Matching a required transverse speed of sound within a set of crystals that contain lead

The search is for a crystal among 9 crystals that contain lead whose transverse speed of sound is 2.04 km/s within 0.06 km/s. Calculations with PBEsol in VASP are done for one candidate at a time.

From earlier calculations, volume per atom is available for every candidate and is given in the table below.

\begin{tabular}{lr}
\hline
candidate & volume per atom (Å³) \\
\hline
CdPbTe2 (R-3m) & 30.1 \\
SrPbTe2 (P4/mmm) & 35.0 \\
CaHf2PbO6 (P4/mmm) & 13.6 \\
Nb4Co4Sn3Pb (P-43m) & 17.2 \\
CsPbF3 (cubic perovskite) & 22.3 \\
Ti3PbB (Pm-3m) & 15.9 \\
Mg4GePb (P4/mmm) & 23.9 \\
Ge3Pb (P-4m2) & 27.0 \\
TiSiPb2O6 (Fm-3m) & 11.0 \\
\hline
\end{tabular}

For crystals that contain lead, earlier results show that a larger volume per atom mostly goes with a lower transverse speed of sound. This was used to guide the choice.

The first candidate is CdPbTe2, for which a transverse speed of sound of 1.59 km/s is obtained. The value is too low. A candidate with a smaller volume per atom, Mg4GePb at 23.9 Å³, was calculated next and yields 2.69 km/s. The linear estimate based on the last two points gives a volume per atom of about 27.6 Å³. Among the candidates not yet calculated, Ge3Pb is closest at 27.0 Å³. It gives 2.08 km/s. This crystal meets the tolerance and is the one that was looked for.